We look for the pressure at which Nb2VN3 (Immm) has a lattice parameter b of 4.341 Å. A deviation of up to 0.001 Å is accepted. Each run is a PET-OMat-S calculation with UPET 0.3.1. Only the settings 0, 1.5, 3 and 4.5 GPa are available for runs.

Starting point: 1.5 GPa. This gives 4.355 Å.

The search stands at a value that is too high. It is known that pressure usually shortens the lattice parameters. Following that, the next setting is 4.5 GPa. It gives 4.340 Å.

This value is close enough to the target of 4.341 Å. The search took two runs.

For exactly 4.341 Å, interpolation gives a setting of about 4.30 GPa.